We wanted to find the pressure at which GeSb2Te4 (I-4m2) had a density of 6.326 g/cm³, give or take 0.010 g/cm³. For that we ran r2SCAN in VASP. Only the settings 0, 0.5, 1, 1.5 and 2 GPa are admissible for the calculations.

To begin with we ran at 0.5 GPa, and the result was 6.237 g/cm³. At this point the value was too low. We knew that pressure raises the density, so we moved to 1 GPa, which gave 6.303 g/cm³. That step went the right way but not far enough, so we went further, to 1.5 GPa. It gave 6.365 g/cm³. No available setting gave a result within the tolerance of the target. The two neighbours 1 GPa and 1.5 GPa straddled 6.326 g/cm³, and 1 GPa was the closer of them, with 6.303 g/cm³. A straight line through both results crossed the target near 1.19 GPa.